The question is at which strain along [001] under uniaxial stress the uniaxial stress of Ta3NbSe16I2 (F222) reaches 1.0 GPa, within 0.1 GPa. I answered it with PET-OMat-S+D3(BJ) calculations in UPET 0.3.1. You can't pick an arbitrary value here. Runs are possible only at -2, -1, +1 and +2 %.

The first run, at +1 %, gives 0.5 GPa. The value so far is too low. Since more stretching needs more tensile stress, the next setting to try is +2 %, and that gives 1.0 GPa. +2 % is the answer, with 1.0 GPa, reached in two runs.